## Finding a crystal with a chosen ionisation energy among films that contain bismuth

The task is to find a crystal with an ionisation energy of 3.61 eV among 11 films that contain bismuth. A result within 0.20 eV counts. We run r2SCAN in VASP, one candidate at a time.

Earlier calculations give the mean nearest-neighbour distance of each candidate. They are listed below.

```
candidate        crystal structure    film  mean nearest-neighbour distance (Å)
KMgBi(100)                  P4/nmm   9.7 Å                                3.114
BiSI(010)                     Pnma   8.4 Å                                2.682
BiVO4(110)                I4_1/amd  10.3 Å                                1.806
Bi2TeO2(101)                I4/mmm   7.6 Å                                2.343
NbSi2BiO8(100)               I-4m2   6.8 Å                                1.714
La2BiN(100)                 P4/nmm   4.8 Å                                2.482
TiCoBi(110)           half-Heusler  10.5 Å                                2.474
KBiS2(11-20)                  R-3m   6.2 Å                                2.861
CdBiS2Br(100)                 C2/m  13.3 Å                                2.598
Al2InBi2As(010)                 Cm   8.9 Å                                2.584
BiPO4(100)                    Cmcm  10.5 Å                                1.673
```

Here a rule from films that contain bismuth helps. As the mean nearest-neighbour distance goes up, the ionisation energy mostly goes down in these crystals. We choose accordingly.

1. Candidate one is NbSi2BiO8(100), with a result of 6.91 eV.
2. Too high, so the next pick has a larger mean nearest-neighbour distance. That is BiSI(010), at 2.682 Å, and it comes out at 6.30 eV.
3. Since the value exceeds the target, the next candidate should have a larger mean nearest-neighbour distance. This is KMgBi(100), at 3.114 Å, which yields 3.53 eV.

That is our crystal. In total we made three runs.